The question here is at which pressure the lattice parameter a of Nb3Ru4Mo (Pmmm) reaches 2.9114 Å, within 0.0030 Å. I answer it with calculations using r2SCAN in GPAW 26.7.0. The calculations can be set up at 0, 5, 10 and 20 GPa, and at no other settings.

The first run, at 5 GPa, gives 2.9556 Å. The value so far is too high. Since pressure usually shortens the lattice parameters, the next run moves to 10 GPa, which gives 2.9376 Å. A straight line through the last two runs reaches the target at about 17.3 GPa. The nearest available setting is 20 GPa, which gives 2.9101 Å. That is close enough to the target of 2.9114 Å, and the search stops after three runs.